Which share of P replaced by As brings the Young's modulus of AlP (wurtzite) to 105.14 GPa, within 1.00 GPa? PBE calculations in GPAW are made at several settings to find out. The available settings are limited to 0, 33.3, 66.7, 83.3 and 100 %.

A first calculation at 0 % yields 114.93 GPa. With the extreme setting, the first result was too high. The search therefore continued on the one remaining side with 66.7 %, which gave 102.60 GPa. With the target between the values at 0 % and 66.7 %, the run at 33.3 % comes next and gives 108.67 GPa. Between the adjacent settings 33.3 % and 66.7 %, the result passes the target of 105.14 GPa. Both values miss the tolerance. The best available is 66.7 %, giving 102.60 GPa. Interpolating linearly, the target would be reached at about 53 %.

The following table gives every run described above, in order of execution.

| share replaced (%) | Young's modulus (GPa) |
|---|---|
| 0 | 114.93 |
| 66.7 | 102.60 |
| 33.3 | 108.67 |